Problem: among 12 crystals of three elements, find one with a minimum direct gap within 0.10 eV of 2.07 eV. Method: revPBE, in FLEUR MaX-R8.1, calculating one candidate after another. A relaxation with PBE preceded these calculations and provided the crystal structures.

To guide the search, we use the mean atomic mass of each candidate, which is already available:

| candidate | structure | mean atomic mass (u) |
|---|---|---|
| NaNbSe2 | P6_3/mmc | 68.46 |
| Sc3InN4 | C2/m | 38.21 |
| MgTiO3 | P4mm | 24.03 |
| AlGaO3 | R32 | 28.94 |
| Li8S3O | Pm-3m | 13.97 |
| Mg3ZnO4 | Pm-3m | 25.29 |
| Na4Br3Cl | Pm-3m | 45.89 |
| LuNbO4 | P-4m2 | 55.31 |
| Sc5GaN6 | C2/m | 31.55 |
| MgCd2O3 | P-3m1 | 49.52 |
| Ce2ZrO6 | P-3m1 | 51.94 |
| LaNbO4 | P-4m2 | 49.30 |

We can be guided by a trend seen before in crystals of three elements: those with a higher mean atomic mass mostly have a smaller minimum direct gap.

1. We start with MgTiO3. The calculation gives 3.25 eV.
2. The result is above the target. The next candidate should have a higher mean atomic mass, so we take Na4Br3Cl (45.89 u) and obtain 4.53 eV.
3. The result for Na4Br3Cl moved away from the target, against the rule of thumb. So the mean atomic mass is not all that counts, and we continue. Since the value is too high, we look for a higher mean atomic mass. NaNbSe2, at 68.46 u, gives 1.19 eV.
4. The result is below the target. The next candidate should have a lower mean atomic mass, so we take LuNbO4 (55.31 u) and obtain 2.02 eV.

Since this crystal meets the target, the search is finished after four runs.